We want the density of BaZrO3 (cubic perovskite) to be 5.85 g/cm³, within 0.02 g/cm³. The question is which biaxial strain in the (001) plane gives this. Calculations with PBE in CP2K answer it. Only the following settings can be computed: 0, +1.5, +3 and +4.5 %.

First, a run at 0 %. This gives 5.99 g/cm³. The value so far is too high. We know that stretching a crystal usually lowers its density. So the next setting is +3 %, on the side this points to. It gives 5.73 g/cm³.

A linear estimate from the last two runs gives about +1.6 %. The nearest available setting is +1.5 %. There we get 5.86 g/cm³. That is within the tolerance, and no further run is needed.